Which of 12 films with (11-20) faces has a surface energy of 1.9 J/m², within 0.1 J/m²? The surface energy is calculated for one candidate at a time, with MACE-MPA-0 in MACE 0.3.16. Earlier calculations give the mean nearest-neighbour distance for every candidate. These values are listed here.

```
candidate	crystal structure	film	mean nearest-neighbour distance (Å)
Y2ScAlO6(11-20)	P-6m2	7.0 Å	1.977
ZrWC2(11-20)	P-6m2	7.7 Å	2.138
SrTa2O6(11-20)	P-31m	7.9 Å	1.996
HfNbCN(11-20)	R3m	9.4 Å	2.152
CoNiPd(11-20)	P3m1	3.9 Å	2.408
CuAuSn2(11-20)	P-3m1	4.3 Å	2.664
Na6BiSb(11-20)	P-6m2	10.9 Å	3.124
AlInSbP(11-20)	R3m	6.3 Å	2.498
AlGaIn2Sb4(11-20)	P3m1	11.2 Å	2.731
ScSb3Te2Se(11-20)	R3m	10.4 Å	2.795
NiMoP2(11-20)	P6_3/mmc	6.6 Å	2.270
GaAlAs2(11-20)	R3m	10.0 Å	2.456
```

Guide for this search: among films with (11-20) faces, those with a larger mean nearest-neighbour distance mostly have a lower surface energy. This comes from earlier results.

The search starts with ScSb3Te2Se(11-20), which gives 0.1 J/m².

Too low. So the next pick has a smaller mean nearest-neighbour distance. ZrWC2(11-20), with 2.138 Å, gives 2.9 J/m².

Drawing a straight line through the last two results gives a mean nearest-neighbour distance of about 2.373 Å. CoNiPd(11-20), at 2.408 Å, is the nearest candidate left. Its result is 1.9 J/m².

The target was 1.9 J/m². This crystal meets it. No further candidates are needed.